**Finding the biaxial strain in the (001) plane that gives TiCu (P4/nmm) a chosen volume per atom**

Task: find the biaxial strain in the (001) plane that brings the volume per atom of TiCu (P4/nmm) to 13.799 Å³. The result may deviate by 0.020 Å³. We compute with PET-MAD-S 1.6 in UPET 0.3.1. We can run the calculation at -4.5, -3, -1.5 and 0 %, and at no other setting.

A run at 0 % comes first. It returns 14.137 Å³.

The value so far is too high. We know that stretching a crystal usually gives it more volume. The next setting is therefore −1.5 %. It gives 13.939 Å³.

A linear estimate puts the target at about −2.6 %. The closest setting we can use is −3 %. This yields 13.791 Å³.

The target of 13.799 Å³ is met within the tolerance. The search stops here.

The next table gives each run from this solution in sequence.

```
strain (%)  volume per atom (Å³)
0                         14.137
−1.5                      13.939
−3                        13.791
```